Using GPAW 26.7.0 and PBE+D3(BJ), we look for the shear strain between [010] and [100] at which the calculated band gap of SbSI (Pnma) equals 1.528 eV, allowing a deviation of 0.005 eV. Only 0, +1.5, +3 and +4.5 % are available as settings for the runs, and any answer must be chosen from among them.

At 0 %, where we start, the calculation gives 1.561 eV. Since the first run already sat at an end of the range and came out too high, the search can only move the other way. +3 % gives 1.492 eV. Fitting a straight line through the last two runs, we expect the target at about +1.4 %, so the next run is at +1.5 %, the nearest possible setting. It gives 1.525 eV. The result is within the accepted tolerance, so we can stop.